Which biaxial strain in the (001) plane gives Be2SiSnP4 (I-4) a density of 3.17 g/cm³, within 0.01 g/cm³, is the question here, and calculations with r2SCAN in the unnamed plane-wave code settle it. Runs are available at 0, +1, +2 and +3 % and at no other settings.

We begin at 0 % and obtain 3.29 g/cm³. The current result is too high, and stretching a crystal usually lowers its density. The next run therefore uses +1 % and yields 3.25 g/cm³. Drawing a straight line through the two latest results puts the target near +3.0 %. At +3 %, the closest setting on offer, the result is 3.17 g/cm³. With this result inside the tolerance, the search concludes.

The next table sets out each of these runs in the order in which they were performed.

| strain (%) | density (g/cm³) |
|---|---|
| 0 | 3.29 |
| 1 | 3.25 |
| 3 | 3.17 |